Among 9 crystals that contain silver, we look for a maximum zone-centre phonon frequency without LO shift of 191.2 cm⁻¹, within 4.0 cm⁻¹. Calculations with PET-OMat-S in UPET 0.3.1 test the candidates one after another.

Below is the mean nearest-neighbour distance of each candidate, taken from earlier calculations.

```
candidate     structure  mean nearest-neighbour distance (Å)
AgAuPdSn           P3m1                                2.760
AgRu3        Cu3Au type                                2.745
AgMo          CsCl type                                2.786
MgZnAg2H6         Fm-3m                                1.978
Tl5AgSe3          P-62m                                2.959
Ag3Mo5             C2/m                                2.600
NiCuAgPt           Pmmm                                2.624
Ni3Cu2AgGe2        Pmm2                                2.527
ZnFeNiAg           Pmm2                                2.591
```

We can use a trend here. Earlier results for crystals that contain silver show that the maximum zone-centre phonon frequency without LO shift is mostly lower where the mean nearest-neighbour distance is larger. This points to the next candidate.

For MgZnAg2H6, the first candidate, the calculation gives 1581.8 cm⁻¹.

The value is above the target. Next is AgMo, with a larger mean nearest-neighbour distance of 2.786 Å. It gives 165.6 cm⁻¹.

Linear estimate: mean nearest-neighbour distance near 2.771 Å. Of the remaining crystals, AgAuPdSn is closest (2.760 Å). The calculation gives 172.7 cm⁻¹.

This falls short. A smaller mean nearest-neighbour distance should help, so AgRu3 is tried. Its mean nearest-neighbour distance is 2.745 Å, its result 214.7 cm⁻¹.

Summary of the search: four runs in total, and no crystal found. Judging by the results and the guiding rule, the wanted mean nearest-neighbour distance lies between 2.745 Å and 2.760 Å. No untried candidate has a value in this interval. Nearest was AgAuPdSn, with 172.7 cm⁻¹.